At which biaxial strain in the (001) plane does the volume per atom of Pt2SiGe (P2_1/m) reach 15.65 Å³, within 0.01 Å³? Calculations with PBEsol in Quantum ESPRESSO 7.5 answer this. The accessible settings are limited to -0.5, 0, +0.5 and +1 %.

A first run at +0.5 % yields 15.58 Å³. The current value is too low. It is known that stretching a crystal usually gives it more volume, so the search moves to +1 % and obtains 15.65 Å³. The target of 15.65 Å³ is met at +1 % with 15.65 Å³, after two runs.